Tuning the in-plane stress of GeC7 (P-43m) by biaxial strain in the (001) plane

Which biaxial strain in the (001) plane gives GeC7 (P-43m) an in-plane stress of -4.13 GPa within 0.80 GPa? Calculations with PBE in VASP answer this. Calculations are available only at -1, -0.5, +0.5 and +1 %.

A first calculation at +0.5 % returns 3.73 GPa. The value so far is too high. Since more stretching needs more tensile stress, the next run uses -0.5 %, which gives -3.87 GPa. The value of -3.87 GPa at -0.5 % is within tolerance, so the search stops after two runs.